Target: band gap of 0.59 eV for Pt2Sn2SeS7 (Cm), within 0.01 eV. Setting to vary: strain along [010] under uniaxial stress. Calculations with PBE in GPAW. Settings are limited to -3, -2, -1 and 0 %. Other values cannot be run.

First calculation at 0 % gives 0.72 eV. The value from the first run was too high. That run was already at an end of the available settings. So the search moves to the one side left. Next is −2 %, with 0.64 eV. By a straight line through the last two points, the target lies at about −3.3 %. The run at −3 %, the closest setting available, gives 0.59 eV. This meets the target of 0.59 eV. Done after three runs.